The question is at which biaxial strain in the (001) plane the density of CaSe (rock salt) reaches 3.750 g/cm³, within 0.010 g/cm³. Calculations with r2SCAN+rVV10 in VASP are used to answer it. The accessible settings are limited to -1, 0, +1 and +2 %, and the answer is therefore confined to these values.

A first calculation was made at 0 %. It gave 3.812 g/cm³. Given that stretching a crystal usually lowers its density, a value that is too high indicates on which side the next setting should lie. Accordingly, +1 % was chosen and gave 3.748 g/cm³. The result agrees with the target of 3.750 g/cm³ within the tolerance, so no further runs are needed. The search took two runs.